At what isotropic strain is the energy above the undeformed crystal of SiC (wurtzite) 36 meV/atom, to within 3 meV/atom? We find out with LDA calculations in the unnamed plane-wave code. Runs are possible only at +0.6, +1.2, +1.8, +2.4 and +3 %.

Starting at +1.8 %, the calculation returns 20 meV/atom. With the value too low, the search turns to +3 %, because the energy rises as the crystal is deformed further. The run gives 54 meV/atom. The target falls between the values at +1.8 % and +3 %. A run at +2.4 %, which lies between them, gives 35 meV/atom. The result is close enough to the target of 36 meV/atom. The search stops here.